Matching a wanted maximum gap near the Fermi level across point defects in crystals that contain indium

The task: find one of 9 point defects in crystals that contain indium whose maximum gap near the Fermi level is 0.789 eV, within 0.050 eV. We calculate candidates one by one with r2SCAN in VASP 6.6.1. Earlier work gives us the distance to the site's neighbours for all candidates. The table collects them.

```
candidate   crystal structure                             defect  mean distance to neighbours (Å)
AlIn2P3                  P3m1         Zn-doped, cell of 24 atoms                             2.37
InAgSe2                 I-42d         Hg-doped, cell of 40 atoms                             2.67
AlIn2Sb3                I-4m2          S-doped, cell of 30 atoms                             2.69
InBi2SbTe6                  –  Sn-doped, sheet, cell of 20 atoms                             3.09
AlInAs2                 P-4m2         Ge-doped, cell of 32 atoms                             2.56
YSc2In3N6                  Cm                            16.7% O                             2.42
NbInO4                   P2/c         Pb-doped, cell of 24 atoms                             2.31
Al2GaIn5N8                 Cm                             20% Ge                             1.97
AlIn2As3                 Imm2         Cd-doped, cell of 30 atoms                             2.63
```

The choice follows a trend from earlier results for point defects in crystals that contain indium: a larger distance to the site's neighbours mostly comes with a smaller maximum gap near the Fermi level. The first candidate is Sn-doped InBi2SbTe6. Its maximum gap near the Fermi level comes out as 0.223 eV. We need a higher value, so we move to a smaller distance to the site's neighbours. S-doped AlIn2Sb3 has 2.69 Å and gives 0.459 eV. Too low. Ge-doped AlInAs2 has a smaller distance to the site's neighbours, 2.56 Å. Its result is 0.742 eV. This is within the tolerance of the target, and the search stops after three runs.